Calculations with PET-MAD-S 1.6 in UPET search 13 crystals of space group R3c for a mean nearest-neighbour distance of 3.136 Å, within 0.040 Å. One candidate is calculated at a time. The mean atomic mass of each candidate is already known. It is listed below.

| candidate | mean atomic mass (u) |
|---|---|
| ScAlO3 | 23.99 |
| ZnSiO3 | 28.29 |
| LuAlO3 | 49.99 |
| CaHgI3 | 124.27 |
| LiVS3 | 30.81 |
| CsPbF3 | 79.42 |
| TiZnO3 | 32.25 |
| CaHgBr3 | 96.08 |
| Cu3AsS3 | 51.68 |
| SrHgCl3 | 78.91 |
| ZnGeO3 | 37.20 |
| ScGaO3 | 32.54 |
| CaHgH3 | 48.74 |

For crystals of space group R3c, earlier results link a higher mean atomic mass with a larger mean nearest-neighbour distance in most cases. The choice of the next candidate followed this rule.

The first calculation, for CaHgH3, gives 1.971 Å. The value is too low. The search moves to a higher mean atomic mass. CaHgI3, with 124.27 u, gives 3.145 Å. This is the crystal that was looked for. No further crystals were checked.